### Screening of crystals that contain scandium for a specified maximum zone-centre phonon frequency without LO shift

We sought to identify which of 13 crystals that contain scandium has a maximum zone-centre phonon frequency without LO shift of 242.65 cm⁻¹, to within 20.00 cm⁻¹, by calculating the maximum zone-centre phonon frequency without LO shift of one candidate at a time with PBE in CP2K. Prior calculations have established the bulk modulus of all the candidates, and we summarise them as follows.

```
candidate     structure  bulk modulus (GPa)
ScAlN2             P3m1               155.0
ScGaIn2O6         P-6m2               158.6
Sc3AlSi           Pm-3m                61.2
ScAl2       cubic Laves                88.0
ScAs          rock salt                84.9
ScP           rock salt                98.7
ScSb          rock salt                65.8
ScBi          rock salt                58.7
Sc3CdC            Pm-3m                92.8
ScAuTe2             R3m                11.3
ScTaO4             Cmmm               190.6
ScRu          CsCl type               143.9
ScPtSb     half-Heusler               112.2
```

For crystals that contain scandium, previous calculations indicate that those with a higher bulk modulus mostly also have a higher maximum zone-centre phonon frequency without LO shift, and the next candidate was chosen on this basis.

The first candidate, Sc3AlSi, gave a maximum zone-centre phonon frequency without LO shift of 467.94 cm⁻¹.

To lower the value, a candidate with a lower bulk modulus was selected. ScAuTe2, with 11.3 GPa, gave 258.32 cm⁻¹.

This crystal thus satisfies the target of 242.65 cm⁻¹ and concludes the search.